Matching a wanted density within crystals of two elements

Candidates come from a set of 12 crystals of two elements, and PBE calculations in VASP 6.6.1 give the density of each in turn until one reaches 5.224 g/cm³, within 0.200 g/cm³. For all candidates, the mean atomic mass is available beforehand, as listed below.

| candidate | structure | mean atomic mass (u) |
|---|---|---|
| Zr2H3 | Pmmm | 37.1 |
| LiPb2 | P-3m1 | 140.4 |
| SbSe3 | I4/mmm | 89.7 |
| CsAg2 | P1 | 116.2 |
| Ta4Mo | P4/mmm | 163.9 |
| Rb2In | antifluorite | 95.3 |
| PtP4 | Pm-3m | 63.8 |
| Ir2As | P6_3/mmc | 153.1 |
| Al4Cl | Im-3m | 28.7 |
| Sb3Se | P4/mmm | 111.1 |
| CaTi3 | Fm-3m | 45.9 |
| BiO4 | P6/mmm | 54.6 |

For crystals of two elements, earlier results indicate that the mean atomic mass and the density mostly rise together. The search therefore picks candidates by their mean atomic mass.

1. The search begins with Sb3Se. Its density comes out at 7.193 g/cm³.
2. To bring the result down toward the target, we choose a lower mean atomic mass: SbSe3 with 89.7 u, giving 5.662 g/cm³.
3. This is too high, so the next candidate has a lower mean atomic mass: PtP4, at 63.8 u. It gives 5.178 g/cm³.

The search therefore ends with this crystal as the one sought.